**Selection by reflectance at 589 nm among crystals of four elements**

Target: a reflectance at 589 nm of 14 % within 1 %, among 8 crystals of four elements. Each candidate is calculated in turn with TASK in VASP 6.6.1. Geometries come from a prior relaxation with HSE06. For each candidate, the band gap from earlier calculations is as follows.

```
candidate    structure  band gap (eV)
Ti2SnPbO6         I4mm          1.992
Mg4ZnHgAs4        P3m1          1.046
AlGaTeS2          Imm2          2.982
AlGaTeS2          Pmm2          3.256
MgBeGe2P4          I-4          1.817
Ba2TaBiO6         C2/m          3.471
CuBSeS      I2_12_12_1          2.181
LaYAl2O6        P4/mmm          4.514
```

Earlier results for crystals of four elements show that a larger band gap mostly goes with a lower reflectance at 589 nm. This guides the choice among the candidates.

For AlGaTeS2 (Pmm2), the first candidate, the reflectance at 589 nm is 16 %.

This is too high, so a crystal with a larger band gap comes next: Ba2TaBiO6, with 3.471 eV. It gives 14 %.

The value falls inside the tolerance, so the search stops with this crystal.